At which share of Ir replaced by Co would the lattice parameter b of IrMo (Pmma) come to 2.6587 Å, within 0.0050 Å? This was determined by PBEsol calculations in VASP. The set of settings at which runs could be made was restricted to 0, 37.5, 62.5, 75 and 100 %.

A first calculation was made at 37.5 %. The result was 2.6941 Å. Being too high, the first result alone did not indicate which way to move. A second run at 75 % gave 2.6452 Å. A straight line through the last two runs reached the target at about 65 %. The nearest setting available was 62.5 %, which gave 2.6588 Å. This met the tolerance, and no further runs were needed. In total, three runs were made.